# Dependence of the density of MoSe2 (P6_3/mmc) on strain along [1-100] under uniaxial stress

The aim is to find the strain along [1-100] under uniaxial stress at which the density of MoSe2 (P6_3/mmc) reaches 7.188 g/cm³, within 0.007 g/cm³. This is determined with PBE+D3(BJ) calculations in GPAW 26.7.0. Runs are available at -2.25, -1.5, -0.75 and 0 % and at no intermediate or further settings.

The first calculation is done at -0.75 % and gives 7.175 g/cm³. So far the result is too low. From physics, stretching a crystal usually lowers its density. Accordingly, -1.5 % was run next, and it gave 7.209 g/cm³. The search ends without a setting that fits. Between -1.5 % and -0.75 %, two neighbouring settings, the result passes 7.188 g/cm³, yet neither is close enough. The best is -0.75 % at 7.175 g/cm³. Interpolating linearly gives about -1.04 % for the target.